## Searching crystals of space group R3 for a chosen elastic constant C44

Among 8 crystals of space group R3, we search for one whose elastic constant C44 equals 18.1 GPa to within 0.5 GPa. Each candidate is calculated in turn with PBEsol in the unnamed code. As a starting point, the following table gives the volume per atom of each candidate, taken from earlier calculations.

<table>
<tr><th>candidate</th><th>volume per atom (Å³)</th></tr>
<tr><td>GaIn6Sb7</td><td>33.694</td></tr>
<tr><td>GaIn6As7</td><td>27.338</td></tr>
<tr><td>Cd2BiSbO6</td><td>13.633</td></tr>
<tr><td>GaIn6P7</td><td>24.551</td></tr>
<tr><td>AlIn6Sb7</td><td>33.803</td></tr>
<tr><td>CdSbO3</td><td>13.495</td></tr>
<tr><td>In6BSb7</td><td>31.526</td></tr>
<tr><td>CdBiO3</td><td>14.348</td></tr>
</table>

Among crystals of space group R3, a larger volume per atom has mostly gone together with a lower elastic constant C44 in earlier results, and the search makes use of this.

1. We begin with Cd2BiSbO6, for which the calculation gives 31.9 GPa.
2. Since the value is too high, we move to a crystal with a larger volume per atom, namely AlIn6Sb7 at 33.803 Å³. Its result is 18.2 GPa.

Since this result falls within the tolerance, this is the crystal that was sought, found after two runs.